This section determines the biaxial strain in the (001) plane for which SnCl4 (P2/c) has a density of 3.06 g/cm³, with a tolerance of 0.01 g/cm³. The calculations were done with SevenNet 0.13.0 at the SevenNet-l3i5+D3(BJ) level. Calculations are available only at the following settings: 0, +0.8, +1.6 and +2.4 %.

A first calculation at 0 % yields 3.17 g/cm³.

The last value is too high. Because stretching a crystal usually lowers its density, the search moves to +1.6 %. The result there is 3.10 g/cm³.

A straight line through the last two points meets the target at about +2.51 %, so the next run is at +2.4 %, the nearest available setting. It gives 3.06 g/cm³.

This meets the target of 3.06 g/cm³ within the tolerance, and the search stops here.